Finding the biaxial strain in the (0001) plane for a target mean nearest-neighbour distance in GaBAs2 (R3m)

We look for the biaxial strain in the (0001) plane at which GaBAs2 (R3m) has a mean nearest-neighbour distance of 2.174 Å. A deviation of up to 0.001 Å is accepted. The calculations use r2SCAN in VASP. The available settings are limited to -2.25, -1.5, -0.75 and 0 %.

The first run is at −2.25 %. It gives 2.162 Å. The last value was too low. It is known that stretching a crystal usually moves its atoms apart. We therefore try −0.75 %. With this setting the result is 2.173 Å. This value is close enough to 2.174 Å. The search ends after two runs.